Calculations with PBEsol in VASP 6.6.1 are used to find the share of Ti replaced by Si at which the lattice parameter c of TiO2 (P4_2/mnm) comes to 2.8544 Å, within 0.0100 Å. For this question, results can be obtained at 0, 25, 50, 75 and 100 % only.

A first run was made at 100 %, giving 2.6834 Å. Since the first run, at an extreme setting, gave a value that was too low, the settings on one side only are left. The next run is made with 50 %, giving 2.8585 Å. As the target is reached within the tolerance, the search is stopped. Two runs were made in all. Interpolation between the runs places the exact value of 2.8544 Å at about 51.2 %.